We determine at what share of Zn replaced by Hg the density of ZnS (zinc blende) comes to 7.09 g/cm³ within a tolerance of 0.20 g/cm³. The calculations are carried out with PBE in GPAW. The setup permits computations at 0, 25, 50, 75 and 100 %, and no further settings are included in the series.

The first run, at 75 %, gives 6.57 g/cm³. Since the value is too low and a single point cannot indicate which way to proceed, a second run at 100 % follows. It gives 7.14 g/cm³. Since this falls inside the tolerance, the search ends, after two runs in total. From interpolation between the runs, a value of exactly 7.09 g/cm³ corresponds to a setting of about 97.8 %.